# Target volume per atom for AlN (wurtzite): a search over share of Al replaced by In

At which share of Al replaced by In does the volume per atom of AlN (wurtzite) reach 11.66 Å³, within 0.30 Å³? I answer this with r2SCAN calculations in the unnamed code. The settings I can compute are limited to 0, 25, 50, 75 and 100 %.

I start at 50 % and obtain 12.82 Å³. The value is above the target. To find the direction, I run a second point at 0 %, which gives 10.40 Å³.

A straight line through the last two runs reaches the target at about 26 %. The nearest available setting is 25 %, which gives 11.62 Å³. That is within the tolerance, so the search ends here.

Below are the runs described above, listed from first to last.

| share replaced (%) | volume per atom (Å³) |
|---|---|
| 50 | 12.82 |
| 0 | 10.40 |
| 25 | 11.62 |